The minimum direct gap of WS2 (single layer) is to be brought to 1.736 eV, within 0.020 eV, by adjusting the biaxial strain in its plane. Each setting is calculated with PBEsol using GPAW. Calculations are available only at the following settings: 0, +0.75, +1.5 and +3 %.

Starting at 0 %, the result is 1.940 eV.

With the first value too high at an end of the available range, all remaining settings lie on one side of it. Next comes +0.75 %, at which the result is 1.833 eV.

A straight line through the last two runs reaches the target at about +1.43 %. The nearest available setting is +1.5 %, which gives 1.732 eV.

This value is acceptable, being within the tolerance, and the search concludes with three runs in all.